Among 9 crystals of space group I-43m, one with a density of 8.52 g/cm³, within 0.20 g/cm³, is sought. The density is calculated for one candidate at a time at the PBE level with VASP 6.6.1. The mean atomic mass of each candidate, known beforehand, is listed below.

| candidate | mean atomic mass (u) |
|---|---|
| WSe4 | 99.94 |
| BeH2 | 3.68 |
| Al4Co | 33.37 |
| CdS | 72.23 |
| Al4Cu | 34.29 |
| Nb4N | 77.13 |
| LaPd3P | 97.83 |
| ScAl3As4 | 53.20 |
| Y3ScRu4 | 89.49 |

Among crystals of space group I-43m, a higher density has mostly been found together with a higher mean atomic mass in earlier work. The selection is guided accordingly.

1. The first candidate, Nb4N, yields a density of 7.87 g/cm³.
2. A higher mean atomic mass is sought next because the value is too low, and Y3ScRu4, with a mean atomic mass of 89.49 u, gives 7.83 g/cm³.
3. For Y3ScRu4, the deviation from the target increases rather than decreases, which shows that the mean atomic mass is not all that matters. The search proceeds. A higher mean atomic mass is sought next because the value is too low, and LaPd3P, with a mean atomic mass of 97.83 u, gives 8.60 g/cm³.

With this value, the target of 8.52 g/cm³ is reached, and this crystal was taken as the answer after three runs.